The biaxial strain in the (0001) plane required for the in-plane stress of Si6Ge7Sn (R3) to reach 2.40 GPa, within a tolerance of 0.30 GPa, is located by a series of PET-OMat-S runs in UPET. Calculations were restricted to -1.6, -0.8, +0.8 and +1.6 %.

At −1.6 %, a value of −2.80 GPa is obtained.

+0.8 % was tried next, because the value so far was too low and more stretching needs more tensile stress. It gave 1.24 GPa.

From a straight line through the two most recent results, the target is expected at about +1.49 %. At +1.6 %, the nearest available setting, 2.41 GPa is obtained.

The target of 2.40 GPa is thus met within the tolerance, and no further runs were required.

The runs are summarized below in chronological order.

```
strain (%)  in-plane stress (GPa)
−1.6                        −2.80
0.8                          1.24
1.6                          2.41
```